The question is at which strain along [001] under uniaxial stress the volume per atom of TiBrN (Pmmn) reaches 17.833 Å³, within 0.030 Å³. Calculations with MACE-MPA-0+D3(BJ) in MACE answer it. Calculations are available only at -4.5, -3, -1.5 and 0 %, so the answer must be chosen from these settings.

A first calculation at 0 % yields 18.031 Å³.
Because stretching a crystal usually gives it more volume, a value that is too high calls for a move to -1.5 %. That setting gives 17.816 Å³.
With this result inside the tolerance, the search stops.
An interpolation between runs gives about -1.38 % as the setting for exactly 17.833 Å³.